Among 10 single layers, we look for one with a net spin moment per atom of 0.435 μB, within 0.050 μB, calculating each candidate separately with PBE in SIESTA 5.4.2.

The table lists the density of states near the Fermi level of each candidate, taken from earlier calculations.

\begin{tabular}{lr}
\hline
candidate & DOS within 0.2 eV of the Fermi level (states/eV per atom) \\
\hline
HfVS4 & 0.471 \\
ZnNiPCl & 0.669 \\
VSnSe3S & 0.474 \\
FeBrCl & 0.916 \\
HfVTe4 & 0.559 \\
HfVSe4 & 0.482 \\
ZrVSe2S2 & 0.519 \\
FeI2 & 1.128 \\
CoSb2S4 & 0.444 \\
FeCuO4 & 0.305 \\
\hline
\end{tabular}

Earlier results indicate that, for single layers, the net spin moment per atom is mostly larger where the density of states near the Fermi level is higher. The choice of candidates follows this pattern.

We start with HfVTe4, which gives 0.246 μB. The result lies below the target. The next candidate therefore has a higher density of states near the Fermi level: ZnNiPCl, at 0.669 states/eV per atom, which gives 0.433 μB. This is the crystal that was sought, and no further candidates need to be checked.